The aim was to find which of 10 films that contain sulfur has an electron affinity of 2.73 eV, within 0.08 eV. Candidates were calculated one after another using LAK in VASP. The geometries come from an earlier relaxation with r2SCAN. The following table reports, for each candidate, the band gap obtained in earlier calculations.

| candidate | crystal structure | film | band gap (eV) |
|---|---|---|---|
| PbSO3(010) | P2_1/m | 5.4 Å | 3.7 |
| BiSI(010) | Pnma | 8.4 Å | 2.5 |
| RbYS2(11-20) | R-3m | 6.1 Å | 2.2 |
| CdHgSeS(11-20) | P3m1 | 8.5 Å | 1.7 |
| Mg3Se2S(10-10) | P-3m1 | 13.1 Å | 1.2 |
| CdS(11-20) | wurtzite | 6.2 Å | 2.6 |
| Cd2TeS(11-20) | R3m | 8.7 Å | 1.9 |
| Li2S(11-20) | P6_3/mmc | 7.8 Å | 3.7 |
| ZnHgSeS(11-20) | P3m1 | 8.1 Å | 1.9 |
| Ag3PS4(100) | Pmn2_1 | 15.1 Å | 2.3 |

Earlier results for films that contain sulfur show that those with a larger band gap mostly have a smaller electron affinity. This trend guides the choice of candidates.

1. Cd2TeS(11-20) was calculated first and gave an electron affinity of 3.89 eV.
2. Since the value was above the target, we chose a crystal with a larger band gap. The choice was BiSI(010), at 2.5 eV, which gave 3.81 eV.
3. To lower the result, the next candidate needed a larger band gap. PbSO3(010), with 3.7 eV, gave 2.72 eV.

It is therefore the crystal that was looked for. The search required three runs.